Calculations with SevenNet-l3i5 in SevenNet are made one candidate at a time to find which of 11 crystals that contain lanthanum has a shear modulus of 15.32 GPa, within 2.00 GPa. The table lists the mean nearest-neighbour distance of the candidates, as obtained in earlier calculations.

| candidate | mean nearest-neighbour distance (Å) |
|---|---|
| La3AlO6 (R32) | 2.15 |
| KLaNb2O6 (P4/mmm) | 2.20 |
| LaTa2CuO7 (I-4m2) | 2.04 |
| LaScNb2O8 (C2) | 1.98 |
| La2CdCu2 (Cmmm) | 2.85 |
| La4BiSb (Cmmm) | 3.32 |
| LaAlAu (P6_3/mmc) | 2.88 |
| La3AlO6 (Amm2) | 2.13 |
| LaScTa2O8 (Cm) | 1.99 |
| Na3CaLaSe4 (P-43m) | 2.88 |
| La2LuAlO6 (R-3) | 2.06 |

In earlier results for crystals that contain lanthanum, the shear modulus is mostly lower when the mean nearest-neighbour distance is larger. This relation is used to select the next candidate.

First, Na3CaLaSe4 is calculated. Its shear modulus is 10.18 GPa.

With the result too low, the search turns to a smaller mean nearest-neighbour distance. La2CdCu2, with 2.85 Å, gives 13.43 GPa.

The result agrees with the target of 15.32 GPa within the tolerance. The search ends with this crystal.